### Finding the biaxial strain in the (001) plane that gives CeO2 (fluorite) a target in-plane stress

We want the in-plane stress of CeO2 (fluorite) to come to -8.07 GPa, give or take 0.80 GPa, and we look for the biaxial strain in the (001) plane that does this. Each run is a PBEsol calculation in GPAW. We can only run the calculation at the following settings: -2, -1, +1 and +2 %.

We start at +2 % and obtain 7.55 GPa. At this point the value is too high. Recall that more stretching needs more tensile stress. Following this, we move to -1 %, which gives -4.11 GPa. From the last two runs, a straight line suggests -2.0 %. We take the nearest available setting, -2 %, and obtain -8.43 GPa. This matches the target of -8.07 GPa within the tolerance, so the search stops after three runs.